We searched for the pressure that brought the band gap of BaSrHf2O6 (P4/mmm) to 3.76 eV, to within 0.01 eV, using PBE calculations in VASP. Only a fixed set of settings was available for the simulations: 0, 3, 6 and 9 GPa.

Starting at 0 GPa, the calculation returned 3.66 eV. An extreme setting opened the search and produced a value below the target. The next step therefore went the only way left, to 3 GPa, where the result was 3.70 eV. That step went the right way but not far enough, so the next run was at 6 GPa, further on. It gave 3.73 eV. The last two runs, joined by a straight line, pointed to roughly 9.0 GPa. At 9 GPa, the closest setting on offer, the result was 3.76 eV. This matched 3.76 eV closely enough, and the search was complete.

The following table gathers the runs described so far, from first to last.

| pressure (GPa) | band gap (eV) |
|---|---|
| 0 | 3.66 |
| 3 | 3.70 |
| 6 | 3.73 |
| 9 | 3.76 |